The search varies the share of In replaced by Ga until the maximum zone-centre vibration frequency of AlInP2 (P3m1) matches 423.4 cm⁻¹ within 1.0 cm⁻¹, using PBEsol in the unnamed code. Runs are possible at 0, 33.3, 66.7 and 100 % only.

The first run, at 100 %, gives 436.7 cm⁻¹.

The first result, from a setting at the end of the range, lies above the target. The remaining settings all lie on one side, and the search picks 66.7 % from them. This run returns 423.2 cm⁻¹. This meets the target of 423.4 cm⁻¹ within the tolerance, so no further run follows.